**Tuning the transverse strain of Si (diamond) by strain along [110] under uniaxial stress**

We search for the strain along [110] under uniaxial stress that brings the transverse strain of Si (diamond) to −0.5 % within 0.1 %, using SCC-DFTB in DFTB+. Runs are available at -2, -1, +1 and +2 % and at no other setting.

Our first run uses +1 % and returns −0.2 %.

It is known that a crystal that is stretched in one direction usually shrinks across it. As the present result is too high, the search continues with +2 % and finds −0.5 %.

This is within the tolerance, so the search ends.